**Dependence of the in-plane stress of NbSeS (R3m) on biaxial strain in the (0001) plane**

The question is which biaxial strain in the (0001) plane brings the in-plane stress of NbSeS (R3m) to 1.711 GPa, within 0.400 GPa. It is answered by PBE+D3(BJ) calculations carried out with GPAW. Runs are available at -1.6, -0.8, +0.8 and +1.6 % and at no intermediate or further settings.

A first run at -1.6 % results in -3.774 GPa. Because more stretching needs more tensile stress, a value that is too low indicates which side to search. The next setting was +0.8 %, and the result was 1.712 GPa. This is within the tolerance, so the search ends after two runs.